**Choice of biaxial strain in the (110) plane to reach a specified volume per atom for TaNbRu2 (P4mm)**

This section determines, by r2SCAN calculations in the unnamed code, the biaxial strain in the (110) plane that brings the volume per atom of TaNbRu2 (P4mm) to 16.094 Å³ with a tolerance of 0.030 Å³. Calculations can be run only at the following settings: 0, +1.5, +3 and +4.5 %.

At 0 %, the starting point, the result is 15.881 Å³.

It is known that stretching a crystal usually gives it more volume. With the present value too low, the search therefore moves to +3 %, which returns 16.297 Å³.

The last two points, joined by a straight line, meet the target at around +1.5 %. Taking the nearest available setting, +1.5 %, the result is 16.097 Å³.

With this the target of 16.094 Å³ is met to within tolerance, and no further runs are needed.

All runs discussed in this section are collected in the table below, in chronological order.

| strain (%) | volume per atom (Å³) |
|---|---|
| 0 | 15.881 |
| 3 | 16.297 |
| 1.5 | 16.097 |